Using PET-OMat-S in UPET 0.3.1, we look for the biaxial strain in the (111) plane that brings the mean nearest-neighbour distance of Si4Ge3C (P-43m) to 2.168 Å, within 0.001 Å. What we have to work with is a fixed set of settings, namely 0, +1, +2 and +3 %.

First we try +3 %. That gives 2.174 Å. What we have so far is too high. Physics helps here: stretching a crystal usually moves its atoms apart. Following that, the next setting is +1 %, and it gives 2.162 Å. The linear estimate from the last two runs is about +2.0 %. We take +2 %, as close as we can get, which gives 2.168 Å. That is close enough, and with three runs made the search is finished.